The goal is an electron affinity of 1.0 eV, within 0.2 eV. The candidates are 16 films that contain oxygen. We compute them one by one using r2SCAN in VASP 6.6.1. All structures had already been relaxed with PBE. The values here were calculated on those structures.

We start from what earlier calculations give us. That is the band gap of every candidate, listed below.

| candidate | crystal structure | film | band gap (eV) |
|---|---|---|---|
| ZrGeO4(100) | Cmmm | 13.2 Å | 1.5 |
| Al2O3(100) | C2/m | 5.8 Å | 4.9 |
| Ge3SeO5(001) | – | 11 Å, Se at the surface | 1.6 |
| HfO2(001) | I4_1/amd | 10.6 Å | 4.0 |
| TiWO4(001) | P2_1/c | 5.0 Å | 0.6 |
| SrSb2O6(11-20) | P-31m | 5.4 Å | 2.7 |
| KClO3(100) | Pnma | 13.8 Å | 5.8 |
| TaNbO5(010) | Cm | 7.7 Å | 2.8 |
| NaLaSeO(11-20) | R3m | 6.0 Å | 2.2 |
| Cs2O(11-20) | R-3m | 12.8 Å | 0.8 |
| Li2HIO(001) | Pnma | 6.6 Å | 4.6 |
| RbAlO2(100) | Pna2_1 | 8.5 Å | 2.9 |
| TiSiO4(100) | Pmn2_1 | 8.5 Å | 2.5 |
| LiBiO3(11-20) | R-3c | 8.2 Å | 0.4 |
| HfSiO4(110) | F-43m | 8.7 Å | 1.0 |
| ScAlO3(100) | C2/m | 10.6 Å | 3.3 |

Earlier results for films that contain oxygen show a trend. Those with a larger band gap mostly have a smaller electron affinity. We use this to guide the choice.

The search begins with ScAlO3(100). Its electron affinity is 4.3 eV.

The result is too high, so the next band gap should be larger. KClO3(100) has 5.8 eV. It gives 1.0 eV.

That result falls inside the tolerance. The search ends here with this crystal, after two runs.